The question was at which pressure the volume per atom of Ta2NbAl12W (Pmmm) came to 14.921 Å³, within 0.090 Å³. This was answered by PET-MAD-S 1.6 calculations in UPET. Settings available for the runs: 0, 5, 10 and 20 GPa. Nothing in between could be run.

A first calculation at 10 GPa gave 14.455 Å³.

So far the result was too low. It is known that pressure lowers the volume per atom. On that basis 5 GPa was chosen next. It gave 14.905 Å³.

This result was close enough to the target of 14.921 Å³, within the tolerance, and the search was finished.